This search looks for the biaxial strain in the (11-20) plane that brings the volume per atom of MgZnO2 (P3m1) to 11.704 Å³, to within 0.020 Å³, using LDA in SIESTA. Runs are available at 0, +1, +2 and +3 % and at no other settings.

To begin with, a run at +3 % gives 11.822 Å³. It is known that stretching a crystal usually gives it more volume. Since the value found so far is too high, the search shifts accordingly to +1 %, where the result is 11.607 Å³.

A linear estimate from the last two runs points to roughly +1.9 %, so the next run uses the nearest available setting, +2 %, and yields 11.710 Å³. The result sits close enough to the target to count as a hit, and the search finishes after three runs.

Taken together, the calculations described so far appear in the following table in the order in which they were run.

```
strain (%)  volume per atom (Å³)
3                         11.822
1                         11.607
2                         11.710
```